Here I look among 13 crystals that contain lanthanum for one with an effective hole mass of 1.11 mₑ within 0.06 mₑ, calculating each candidate in turn with r2SCAN in VASP. Before these calculations, I relaxed the crystal structures with PBE. Earlier calculations give the minimum direct gap of each candidate, as listed below.

| candidate | structure | minimum direct gap (eV) |
|---|---|---|
| LaH3O3 | P6_3/m | 4.17 |
| LaLu2SbO6 | R32 | 1.22 |
| LaYCdO4 | I4mm | 2.49 |
| LaLuGa2O6 | P4/mmm | 3.75 |
| Rb2LaLuS4 | C2/m | 2.90 |
| LaY2ScO6 | R3 | 5.01 |
| La2HfPbO6 | R-3 | 3.07 |
| LaBeSbO | P4/nmm | 0.73 |
| LaTa2AlSe8 | C2 | 0.72 |
| LaLuSe3 | P2_1/m | 1.82 |
| LaScAl2O6 | R32 | 4.26 |
| LaLuTl2S4 | C2/m | 2.04 |
| Na2LaLuS4 | C2/m | 2.94 |

Among crystals that contain lanthanum, a larger minimum direct gap has mostly gone with a larger effective hole mass in earlier results, and this guides my choice.

I begin with LaLuSe3 and get an effective hole mass of 0.68 mₑ. Since that falls short, I pick Rb2LaLuS4, with the larger minimum direct gap of 2.90 eV. Its result is 0.70 mₑ. To bring the value up I need a larger minimum direct gap, so I calculate LaH3O3 (4.17 eV) and find 1.11 mₑ. The result is within the tolerance, so this is the crystal I wanted.